The target is a formation energy of -0.40 eV/atom, within 0.08 eV/atom, and the candidates are 14 crystals that contain tantalum. Calculations with r2SCAN in VASP are run for one of them at a time. Before choosing, we list the mean nearest-neighbour distance of each candidate, which earlier calculations have already provided.

| candidate | structure | mean nearest-neighbour distance (Å) |
|---|---|---|
| TaSO | Cmmm | 2.1803 |
| ScTaGa2Pd2 | Pmc2_1 | 2.5957 |
| TaVO4 | Pmn2_1 | 1.9070 |
| TaNbS5 | Immm | 2.3834 |
| HfTaRu4Si4 | P4/mmm | 2.4595 |
| ZrTa2Nb2MoN6 | P-6 | 2.0803 |
| Ta3Mo5 | Pmmm | 2.7528 |
| Ta3SiC4 | P-43m | 1.9843 |
| Ta2CuRu | P4mm | 2.6552 |
| TaNb3C2N2 | I4/mmm | 2.2131 |
| TaNbN2 | Pmm2 | 2.2202 |
| TaNbRh6 | P4/mmm | 2.7358 |
| Ta4NbN5 | P-6m2 | 2.2269 |
| TiTaW2 | Pmmm | 2.7619 |

Earlier results for crystals that contain tantalum show that those with a larger mean nearest-neighbour distance mostly have a higher formation energy, and this guides the choice.

First we calculate TiTaW2 and obtain 0.00 eV/atom. That is too high, so we turn to a crystal with a smaller mean nearest-neighbour distance: ScTaGa2Pd2, whose mean nearest-neighbour distance is 2.5957 Å. It gives -0.60 eV/atom. If we draw a straight line through the last two results, the target falls at a mean nearest-neighbour distance of roughly 2.6511 Å. The closest candidate left is Ta2CuRu, at 2.6552 Å, which yields -0.14 eV/atom. The search closes here without finding the crystal. From what we have computed, and from the rule that steered us, its mean nearest-neighbour distance ought to lie between 2.5957 Å and 2.6552 Å. There is, however, no remaining candidate in that range. Of everything tried, ScTaGa2Pd2 came closest, with -0.60 eV/atom.